Sought: the share of Sc replaced by Ga at which Sc2O3 (R-3c) has a mean nearest-neighbour distance of 2.06 Å, within 0.01 Å. Calculations with AM05 in SIESTA. Of all settings, only 0, 25, 50, 75 and 100 % can be used for runs.

First run at 100 % gives 1.94 Å.

The first run used the extreme setting, and its value was too low, so only settings on one side remain. Next is 75 %, giving 1.96 Å.

Right direction, not far enough. Next 50 %: 1.97 Å.

Correct direction but too small a step. Run at 25 % gives 2.01 Å.

The step helped but not enough. Continuing to 0 % gives 2.06 Å.

The search is complete after five runs, as this result lies within tolerance.